Finding the biaxial strain in the (110) plane that gives GaBi (zinc blende) its wanted mean nearest-neighbour distance

This search asks at which biaxial strain in the (110) plane GaBi (zinc blende) reaches a mean nearest-neighbour distance of 2.743 Å, within 0.002 Å. GPAW with PBE supplies the values. Only the settings -3, -2, -1 and 0 % are available for a run, and the search stays within them.

The search begins at 0 %, which gives 2.789 Å.

At this point the value is too high. The next run uses −1 %, because stretching a crystal usually moves its atoms apart, and it gives 2.774 Å.

The last two runs, joined by a straight line, point to about −3.1 %. At −3 %, the nearest available setting, we find 2.742 Å.

That is close enough to the target of 2.743 Å, and the search ends here.